Target: a density of 4.71 g/cm³ within 0.01 g/cm³ for SiGe3 (P2_1/m). Variable: biaxial strain in the (001) plane. Calculations: r2SCAN, VASP. The admissible settings are -2, -1, 0, +1 and +2 %, and no others.

At 0 %, the first run gives 4.64 g/cm³. Result so far: too low. Known relation: stretching a crystal usually lowers its density. Next setting accordingly: -1 %. Value: 4.71 g/cm³. This is within the tolerance, and the search ends.